Searching over pressure for a target volume per atom in HfTiO4 (Pmmn)

For HfTiO4 (Pmmn) I wanted the pressure at which the volume per atom reaches 10.62 Å³, within 0.02 Å³. I searched for it with optB88-vdW calculations in SIESTA. Runs can be done at 0, 2, 4 and 8 GPa and at no other setting.

The first run, at 4 GPa, gave 10.40 Å³. The value so far is too low. Since pressure lowers the volume per atom, I moved to 2 GPa, which gave 10.52 Å³.

The last two runs put the target at about 0.3 GPa on a straight line. At 0 GPa, the nearest available setting, I got 10.63 Å³. Since this lies within the tolerance, no further runs were needed. The search took three runs in total.